Which of 17 crystals that contain indium has a minimum direct gap of 4.182 eV, to within 0.200 eV? We calculate the minimum direct gap for one candidate at a time, using HSEsol in VASP. These calculations start from crystal structures that had been relaxed with another method, namely r2SCAN.

For every candidate we already know the mean atomic mass, as shown in the following table.

```
candidate       structure  mean atomic mass (u)
Al3InN4             Pm-3m                 31.47
ScInO3                R3c                 41.55
Ga2In4As3P3          P3m1                 76.37
AlInB2N4            P-4m2                 27.43
GaIn2P3              Imm2                 65.38
AlGa2InPN3             Pm                 44.28
InCuSeS                Cc                 72.35
YTaNbInO8              P2                 50.46
Mg2VInO6               Cc                 31.04
GaIn3Te4             I422                115.57
ScInO3                R-3                 41.55
Mg3Sc2Al3InO12         Cm                 26.22
GaIn2As3             Imm2                 87.35
InGaZnO4              R3m                 44.85
AgInTe2             I-42d                119.47
InCdSbS               R3m                 95.26
In2BiSe4           P4/nnc                107.79
```

For crystals that contain indium, earlier results suggest that the minimum direct gap is mostly smaller where the mean atomic mass is higher. This is our guide in choosing the next candidate.

First, In2BiSe4: the calculation gives 2.373 eV. The result is below the target, so the next candidate should have a lower mean atomic mass. We choose Ga2In4As3P3, with 76.37 u, and get 0.691 eV. This time the rule of thumb fails: Ga2In4As3P3 is further from the target than before. So mean atomic mass is not all that counts, and we keep going. We are below the target, so we go to Mg3Sc2Al3InO12, whose mean atomic mass is lower at 26.22 u. This gives 5.377 eV. That is too high, so we pick a crystal with a higher mean atomic mass: InGaZnO4, whose mean atomic mass is 44.85 u. It gives 2.841 eV. A linear estimate from the last two results suggests a mean atomic mass of about 35.00 u. Among those left, Al3InN4 is nearest at 31.47 u. Its result is 4.520 eV. Too high. Following the rule of thumb, we move to a higher mean atomic mass and try ScInO3 (R3c) (41.55 u), which gives 4.303 eV. That is close enough to the target of 4.182 eV, so the search ends with this crystal.